# Finding a crystal with a set volume per atom among crystals that contain phosphorus

My aim is a crystal among 9 crystals that contain phosphorus with a volume per atom of 12.63 Å³, give or take 0.20 Å³. I run PBE+U calculations in VASP 6.6.1 for one candidate after another. The following table lists the known mean atomic mass for each candidate.

```
candidate        structure  mean atomic mass (u)
Gd2Mn12As3P4           P-6                  63.0
BaFePO5                 C2                  38.0
V2P2O7              P2_1/c                  25.1
EuNi5P3               Cmcm                  59.8
GdNiP             P6_3/mmc                  82.3
LuNiP         half-Heusler                  88.2
NbMn3P4O16              Pm                  26.6
Gd4Cu5P7             I-42m                  72.7
SrCo2P2O8              P-1                  30.4
```

Earlier results for crystals that contain phosphorus show that those with a higher mean atomic mass mostly have a larger volume per atom, and I used this to guide my choice.

Starting with Gd4Cu5P7, I get 17.35 Å³ for the volume per atom. The value is above the target. I therefore chose NbMn3P4O16, with its lower mean atomic mass of 26.6 u, and got 13.08 Å³. Since the result is too high, I moved to V2P2O7, whose mean atomic mass is lower at 25.1 u. The result is 11.60 Å³. None of my three runs produced the crystal I was after. The results and the search rule place its mean atomic mass between 25.1 u and 26.6 u, and no untried candidate on my list has a value there. The closest was NbMn3P4O16, with 13.08 Å³.